Suppose we need K3Ca2SbO6 (Fddd) with a volume per atom of 14.80 Å³, within 0.01 Å³. Which strain along [010] under uniaxial stress achieves this? Calculations with MACE-MPA-0+D3(BJ) in MACE will tell. Calculations are available only at the following settings: -3.6, -2.4, -1.2 and 0 %.

The first run, at -3.6 %, gives 14.73 Å³.

Recall that stretching a crystal usually gives it more volume. The value so far being too low, the next run takes -2.4 %, and the result is 14.80 Å³. Since this result is within the tolerance of the target, no further run is needed.